**Searching crystals of space group P4mm for a given density of states near the Fermi level**

The workflow calculates the density of states near the Fermi level of 8 crystals of space group P4mm, one at a time. It stops when a result lies within 0.020 states/eV per atom of 0.341 states/eV per atom. The calculations use LDA in SIESTA. Structure relaxation was done in a separate step with rev-vdW-DF2. Each candidate's mean atomic mass is available before the search starts. The values are as follows.

| candidate | mean atomic mass (u) |
|---|---|
| MnGeO2 | 39.9 |
| CoIrAs2O6 | 49.7 |
| CoIrSb2O6 | 59.1 |
| GaInO2 | 54.1 |
| CoIrBi2O6 | 76.5 |
| Fe2TeSe | 79.6 |
| Fe2SeS | 55.7 |
| Cr2GePbO6 | 48.0 |

Earlier results cover crystals of space group P4mm. They show that a higher mean atomic mass mostly comes with a higher density of states near the Fermi level. The workflow uses this to pick candidates.

The search begins with Cr2GePbO6, which gives a density of states near the Fermi level of 0.405 states/eV per atom. The target is lower than this result. The next choice is MnGeO2, whose mean atomic mass is lower, at 39.9 u. It gives 0.342 states/eV per atom. This value, 0.342 states/eV per atom for MnGeO2, lies within the tolerance. The search is complete after two runs.